At which biaxial strain in the (001) plane does the volume per atom of Al4SbAs2P (Pmm2) reach 24.177 Å³, within 0.030 Å³? This section answers the question with r2SCAN calculations in VASP. Calculations are available only at 0, +1, +2 and +3 %.

The search starts at +3 %, where the result is 24.419 Å³.
It is known that stretching a crystal usually gives it more volume. Given a result that is too high, the search continued with +1 %, which gave 23.966 Å³.
A linear estimate from the last two runs places the target near +1.9 %. The closest setting that can be used is +2 %, and it yields 24.197 Å³.
The value falls within the tolerance, which ends the search after three runs.